This section finds, by PBEsol calculations in VASP, the biaxial strain in the (001) plane at which the volume per atom of CrPdO2 (C2/m) comes within 0.03 Å³ of 11.01 Å³. Calculations are available only at -1, 0, +1 and +2 %.

The first run, at 0 %, gives 10.79 Å³. It is known that stretching a crystal usually gives it more volume. As the value so far is too low, the search continued with +1 %. The result was 10.95 Å³. Right direction, insufficient step. Continuing to +2 % gives 11.10 Å³. No setting meets the tolerance. The neighbouring settings +1 % and +2 % bracket the target 11.01 Å³, but neither result is close enough. The closest is +1 %, with 10.95 Å³. Linear interpolation between the two results reaches the target at about +1.4 %.